At which biaxial strain in the (100) plane does the volume per atom of FeCoNi (I4mm) come to 11.142 Å³, to within 0.030 Å³? Calculations with PBE in SIESTA 5.4.2 are used to find out. Calculations are available only at the following settings: -2, -1, 0, +1 and +2 %.

At +1 %, the calculated value is 11.401 Å³. Given that the present value is too high and that stretching a crystal usually gives it more volume, the appropriate next setting is -1 %. It gives 11.136 Å³. The result is within the tolerance, so no further runs are needed. Total: two runs.